What biaxial strain in the (001) plane puts the electronic permittivity of TiO2 (P4_2/mnm) at 8.05? Within 0.01 is good enough. We try settings one by one with PBEsol in VASP. We can't pick any setting we like. We can run at -3, -2, -1 and 0 %, and only there.

The first run is at 0 %, and it gives 7.96. Too low at the extreme setting. So we can drop that end and look only the other way. -2 % is next. The result is 8.05. That is inside the tolerance. We end the search after two runs.